### Screening crystals that contain sodium for a target volume per atom

The search covers 11 crystals that contain sodium. The target is a volume per atom of 20.821 Å³ with a tolerance of 0.500 Å³, and each candidate is calculated singly with SevenNet-l3i5+D3(BJ) in SevenNet. For each candidate the mean atomic mass is known in advance, as listed below.

| candidate | structure | mean atomic mass (u) |
|---|---|---|
| Na2NbBiO6 | R3 | 44.39 |
| Na2La2Ti3O10 | I4/mmm | 36.91 |
| NaLaS2 | I4_1/amd | 56.51 |
| Na2InH4ClO4 | P4/nmm | 22.02 |
| Na3AuO | Pm-3m | 56.39 |
| Ba2NaTa3O10 | P4/mmm | 62.53 |
| NaF | rock salt | 20.99 |
| NaYI2F2 | R3m | 67.28 |
| NaZnBO3 | C2/c | 24.53 |
| Na2CaH2Cl2 | P4/mmm | 22.71 |
| NaScSn2O6 | P4/mmm | 40.14 |

Earlier results for crystals that contain sodium show that a higher mean atomic mass mostly goes with a larger volume per atom. This trend guides the choice of candidates. The first candidate is Na2La2Ti3O10. Its volume per atom comes out as 12.425 Å³. Too low a value calls for a higher mean atomic mass. The candidate NaYI2F2, with 67.28 u, is calculated next and gives 25.423 Å³. A straight line through the last two results puts the target at a mean atomic mass of about 56.53 u. Of the remaining candidates, NaLaS2 comes nearest, with 56.51 u. It gives 24.479 Å³. The result is above the target. Moving to a lower mean atomic mass leads to Na2NbBiO6, whose mean atomic mass is 44.39 u. The calculation gives 12.684 Å³. A linear estimate based on the two most recent results suggests a mean atomic mass of about 52.75 u. The nearest remaining crystal is Na3AuO, whose mean atomic mass is 56.39 u. It gives 18.601 Å³. The search ends without a match. The results so far and the rule that guided the search put the mean atomic mass of the wanted crystal between 56.39 u and 56.51 u. None of the untried candidates falls in that range. The closest result was that of Na3AuO, at 18.601 Å³.